### The minimum direct gap of crystals that contain tin and the search for a wanted value

Among 14 crystals that contain tin, we look for one whose minimum direct gap comes to 1.5 eV within 0.1 eV, calculating the minimum direct gap with LDA in PySCF for one candidate after another. It should be said that the structures were not relaxed in these calculations but had been relaxed beforehand with PBE+D3(BJ). For guidance we have the mean atomic mass of each candidate, which is known in advance and given in the following table.

\begin{tabular}{lr}
\hline
candidate & mean atomic mass (u) \\
\hline
Sn2SeS3 (P-3m1) & 68.76 \\
SnSeS (P-3m1) & 76.58 \\
PtSnSe2S2 (Pm) & 89.31 \\
MgSnO2 (P4mm) & 43.75 \\
Sn3Se4S2 (P3m1) & 81.79 \\
SnSeS (Cm) & 76.58 \\
Sn2Se3S (Pm) & 84.40 \\
PtSnS4 (C2/m) & 73.67 \\
ZrSnS4 (P3m1) & 56.36 \\
SnSeS (P2/m) & 76.58 \\
Sn3PbO4 (P4mm) & 78.42 \\
SnSeS (P6\_3mc) & 76.58 \\
SnS2 (P6\_3mc) & 60.94 \\
Sn3Se4S2 (P-3m1) & 81.79 \\
\hline
\end{tabular}

Earlier results for crystals that contain tin show that those with a higher mean atomic mass mostly have a smaller minimum direct gap. This guides the choice among the candidates.

Taking Sn3Se4S2 (P3m1) as the first candidate, we obtain a minimum direct gap of 0.8 eV. Since the result falls short of the target, we turn to a lower mean atomic mass and take SnS2, with 60.94 u, which gives 1.3 eV. The last two results, read as a straight line, place the target at a mean atomic mass of about 52.60 u. This points to ZrSnS4, the nearest of the remaining candidates at 56.36 u, which gives 1.5 eV. That agrees with 1.5 eV within the tolerance, so this crystal is the one we were looking for.